## Crystals that contain arsenic selected by their mean nearest-neighbour distance

We ask which of 11 crystals that contain arsenic has a mean nearest-neighbour distance of 2.756 Å, within 0.020 Å. The mean nearest-neighbour distance is calculated with r2SCAN in VASP, one candidate at a time.

The table below lists the mean atomic mass of each candidate, which is already known.

```
candidate    structure  mean atomic mass (u)
AlB3As4           Amm2                    45
SrMnCuAs2        I-4m2                    71
AgAsS             Pnma                    72
CdSiAsP             Cc                    62
KCo2As2         I4/mmm                    61
NaSn2As2          R-3m                    82
SbAsTe2Se         Imm2                   106
Mg3Sn2As2O2     I4/mmm                    55
Ga2In3As3P2        R3m                    77
Al5AsP4             Cm                    33
In7As2P5            C2                    79
```

For crystals that contain arsenic, earlier results indicate that the mean nearest-neighbour distance is mostly larger where the mean atomic mass is higher. This relation helps in choosing which candidate to try.

For SbAsTe2Se, the first candidate, the calculated mean nearest-neighbour distance is 2.844 Å. This is too high, so a crystal with a lower mean atomic mass is chosen next: In7As2P5, with a mean atomic mass of 79 u. It gives 2.569 Å. Being below the target, this result leads us to NaSn2As2, which has a higher mean atomic mass of 82 u. The calculation returns 2.769 Å. This crystal is therefore the one being looked for, and the search stops.